# Which of the films with (11-20) faces has the wanted ionisation energy

This entry searches 10 films with (11-20) faces for an ionisation energy of 5.6 eV, within 0.1 eV. Each candidate is calculated in turn with PBE in CP2K. Structures were relaxed beforehand with PBEsol.

Earlier calculations give the band gap of each candidate. They are listed below.

```
candidate          crystal structure             film  band gap (eV)
Si3Ge(11-20)                     R3m  5.8 Å, H-capped            1.6
GaIn2SbAs2(11-20)               P3m1            6.5 Å            0.3
SrCuSb(11-20)               P6_3/mmc            8.9 Å            0.8
Al3As2P(11-20)                  P3m1            7.9 Å            1.2
Si2Ge5C(11-20)                  P3m1            3.8 Å            0.6
ScInN2(11-20)                   P3m1            7.1 Å            1.4
ZnHgS2(11-20)                   P3m1            7.9 Å            1.6
B2PN(11-20)                     P3m1            5.8 Å            0.9
Zn3SeS2(11-20)                  P3m1            7.7 Å            2.3
Al2SbP(11-20)                   P3m1            4.1 Å            1.7
```

Among films with (11-20) faces, those with a larger band gap mostly have a higher ionisation energy. The search uses this as a guide.

The first candidate is SrCuSb(11-20). Its ionisation energy comes out at 3.6 eV. Below the target. The search turns to Zn3SeS2(11-20), whose band gap is 2.3 eV, a larger value. Its result is 5.9 eV. The result is above the target. The next candidate should have a smaller band gap. Al2SbP(11-20), at 1.7 eV, gives 5.6 eV. The search ends with this crystal, after three runs. Its result is within the tolerance.